The aim is to find, among 12 crystals of space group R3m, one with a bulk modulus of 41 GPa within 5 GPa. Candidates are calculated one after the other with MACE-MPA-0 in MACE. The table below lists the mean nearest-neighbour distance of each candidate from earlier calculations.

<table>
<tr><th>candidate</th><th>mean nearest-neighbour distance (Å)</th></tr>
<tr><td>HfTiWC</td><td>2.34</td></tr>
<tr><td>Al3CuAg</td><td>2.69</td></tr>
<tr><td>MgAlGa3CdSe8</td><td>2.59</td></tr>
<tr><td>Zn4Te2SeS</td><td>2.51</td></tr>
<tr><td>NiCu2Pt</td><td>2.56</td></tr>
<tr><td>Al2NiAg</td><td>2.59</td></tr>
<tr><td>YSc2In2N5</td><td>2.32</td></tr>
<tr><td>CaZrPI</td><td>2.78</td></tr>
<tr><td>Ga2In3Sb5</td><td>2.76</td></tr>
<tr><td>LaLuBiAs</td><td>3.02</td></tr>
<tr><td>Si9Ge</td><td>2.37</td></tr>
<tr><td>Ga7SbAs3N3</td><td>2.18</td></tr>
</table>

For crystals of space group R3m, earlier results indicate that the bulk modulus is mostly lower where the mean nearest-neighbour distance is larger. The choice of candidates follows this.

For the first candidate, Al2NiAg, the bulk modulus comes out as 103 GPa.

The value is too high, so we turn to Ga2In3Sb5, whose mean nearest-neighbour distance is larger at 2.76 Å. Its result is 44 GPa.

This crystal satisfies the tolerance and is the one looked for, and the search concludes after two runs.